Ge3Sn (P6_3mc): biaxial strain in the (0001) plane required for a target volume per atom

We seek the biaxial strain in the (0001) plane at which the volume per atom of Ge3Sn (P6_3mc) reaches 25.633 Å³ within 0.040 Å³, using calculations with r2SCAN in the unnamed plane-wave code. The accessible settings are limited to -1, -0.5, 0, +0.5 and +1 %.

We start at 0 %, which gives 25.833 Å³. As stretching a crystal usually gives it more volume and the result so far is too high, the search moves to -1 %, giving 25.409 Å³.

A linear estimate from the last two runs puts the target at about -0.47 %. The nearest setting available is -0.5 %, which gives 25.623 Å³. The result matches the target of 25.633 Å³ within tolerance, and no further runs are needed.